Finding the pressure at which TaVO5 (P2/m) reaches a target band gap

For TaVO5 (P2/m), the pressure is sought at which the band gap comes to 1.06 eV, with a tolerance of 0.01 eV. Each run is a PBEsol calculation in GPAW. Calculations are available only at 0, 5, 10 and 15 GPa.

Beginning at 0 GPa, the calculation returns 0.97 eV.

A value that is too low at the extreme setting of the range leaves only one direction open. The search continued with 10 GPa and obtained 1.14 eV.

A straight line through the last two runs reaches the target at about 5.3 GPa. The nearest available setting is 5 GPa, which gives 1.06 eV.

The value falls within the tolerance, which ends the search after three runs.

Every run mentioned above appears in the following table, ordered as the runs were carried out.

| pressure (GPa) | band gap (eV) |
|---|---|
| 0 | 0.97 |
| 10 | 1.14 |
| 5 | 1.06 |